### Mean nearest-neighbour distance of CdHg4Te5 (I-4m2) as a function of biaxial strain in the (100) plane

Goal: find the biaxial strain in the (100) plane at which the mean nearest-neighbour distance of CdHg4Te5 (I-4m2) equals 2.848 Å to within 0.001 Å. Method: PET-OMat-S+D3(BJ) calculations in UPET. The available settings are -1.5, -0.75, 0, +0.75 and +1.5 %. Values between them cannot be run.

The first setting tried is 0 %, which gives 2.834 Å.

At this point the result is too low. It is known that stretching a crystal usually moves its atoms apart. Applying this, the next setting is +1.5 %, and the run gives 2.848 Å.

No further runs are needed, because this value is within the tolerance. In total, the search took two runs.